The share of Br replaced by Cl is sought at which As2SeSBr2 (P2_1/m) has a volume per atom of 23.854 Å³ (tolerance 0.080 Å³). Runs are done with PBE+D3(BJ) in the unnamed code. Calculations are restricted to the settings 0, 25, 50, 75 and 100 %.

The initial calculation is made at 100 % and returns 22.908 Å³. With 75 %, the next run gives 23.262 Å³. This follows from the first run, which used the outermost setting and returned a value that was too low, so only one side of the range was left to search.

A straight line through the last two runs reaches the target at about 33 %. The nearest available setting, 25 %, gives 24.062 Å³. The target lies between the results at 25 % and 75 %. The next run, at 50 %, gives 23.683 Å³. Outcome: no setting found. The results for the neighbouring settings 25 % and 50 % enclose the target, 23.854 Å³, but each lies outside the tolerance. Of the two, 50 % comes closest with 23.683 Å³, and interpolating linearly gives the target at roughly 39 %.